I sought the pressure at which the lattice parameter a of GaAlAs2 (R3m) reaches 3.9851 Å within 0.0020 Å, using GFN1-xTB calculations in tblite. Calculations can be carried out only at the following settings: 0, 0.5, 1 and 1.5 GPa.

The first run, at 0 GPa, gave 4.0151 Å. Given that pressure usually shortens the lattice parameters, and that the value so far was too high, the appropriate next setting was 1 GPa. At this setting I found 3.9946 Å. A straight line through the last two runs reaches the target at about 1.46 GPa. The nearest available setting is 1.5 GPa, which gave 3.9848 Å. This lies within the tolerance around the target of 3.9851 Å, so I ended the search after three runs.